We calculate the density of 13 crystals that contain aluminium one by one with PET-OMat-S in UPET until one reaches 4.9 g/cm³ within 0.3 g/cm³. Below, we list the mean atomic mass of each candidate, available before the search.

| candidate | structure | mean atomic mass (u) |
|---|---|---|
| Ta2AlC | P6_3/mmc | 100 |
| AlIn2BAs4 | P3m1 | 71 |
| AlInAsP3 | P3m1 | 52 |
| TiNbAl2Ni4 | P4/mmm | 54 |
| AlCu | Pmmn | 45 |
| Al2In3As3P2 | R3m | 69 |
| Mn4Al5Ni | P4/mmm | 41 |
| Al2H2C | I-4m2 | 14 |
| Al2NiAg | R3m | 55 |
| Al2Se3 | P6_1 | 58 |
| Na3AlGeSe | Ima2 | 41 |
| AlGa2InS6 | R3 | 47 |
| Hf4AlInC2 | P-6m2 | 110 |

For crystals that contain aluminium, earlier results show that the density mostly rises with the mean atomic mass, with a higher mean atomic mass giving a higher density. This steers the search.

The first candidate is Na3AlGeSe, and its density comes out at 2.7 g/cm³.

The result is too low, so we move to a crystal with a higher mean atomic mass: Al2Se3, with 58 u. It gives 3.8 g/cm³.

By linear estimate from the last two results, the target lies near a mean atomic mass of 75 u. The closest remaining candidate, AlIn2BAs4 at 71 u, gives 4.9 g/cm³.

With this result the crystal matches 4.9 g/cm³, and the search stops after three runs.